For Al2SbAs (P-4m2), the biaxial strain in the (001) plane is varied until the calculated maximum zone-centre phonon frequency without LO shift equals 360.4 cm⁻¹ within 1.0 cm⁻¹. All runs use PBEsol+SOC in VASP. Calculations are available only at the settings -2, -1, 0, +1 and +2 %.

The first run, at -2 %, gives 366.7 cm⁻¹. First run: extreme setting, value too high. Only the settings on one side remain, so 0 % comes next. Result: 354.6 cm⁻¹. The last two results, joined by a straight line, point to about -1.0 %. Since the nearest available setting is -1 %, the next run is made there. It gives 360.7 cm⁻¹. That result is within the tolerance, and the search is complete after three runs.